# The ionisation energy of films that contain germanium: a search for a set value

We search among 12 films that contain germanium for one with an ionisation energy of 5.476 eV. A difference of 0.100 eV is allowed. Each candidate is calculated in turn with PBEsol in SIESTA. Before these calculations, all structures had been relaxed with PBE. For each candidate, earlier calculations provide the band gap. The following table collects them.

| candidate | crystal structure | film | band gap (eV) |
|---|---|---|---|
| Ge3N4(0001) | P6_3/m | 6.2 Å | 1.022 |
| MgGeP2(110) | I-42d | 6.2 Å | 0.521 |
| Al4GeO8(001) | C2/m | 22.9 Å | 1.781 |
| Ge3C(11-20) | P6_3mc | 3.7 Å | 0.167 |
| SiGe(010) | Imm2 | 17.8 Å, H-capped | 0.843 |
| GeSnO4(010) | P2_1/c | 7.0 Å | 1.501 |
| Ge2SiN4(010) | P2_1/m | 4.6 Å | 0.461 |
| BeGeAs2(11-20) | R3m | 3.9 Å | 1.046 |
| Si2Ge2SnC(100) | Imm2 | 3.8 Å | 0.808 |
| Si2GeSn(11-20) | R3m | 8.2 Å, H-capped | 1.118 |
| Si2GeN4(010) | P2_1/m | 7.5 Å | 0.863 |
| In2Ge2O7(110) | C2/m | 16.0 Å | 1.321 |

The band gap helps us here. In earlier results for films that contain germanium, crystals with a larger band gap mostly also had a higher ionisation energy.

We begin with MgGeP2(110) and obtain 5.122 eV.

This is too low. So we pick a crystal with a larger band gap: Si2Ge2SnC(100), with 0.808 eV. It gives 4.858 eV.

Against the rule of thumb, Si2Ge2SnC(100) takes us away from the target. The band gap is not the only factor. The search continues. With the result too low, BeGeAs2(11-20) came next because of its larger band gap (1.046 eV). It gave 5.407 eV.

This is the crystal we want. It took three runs to find it.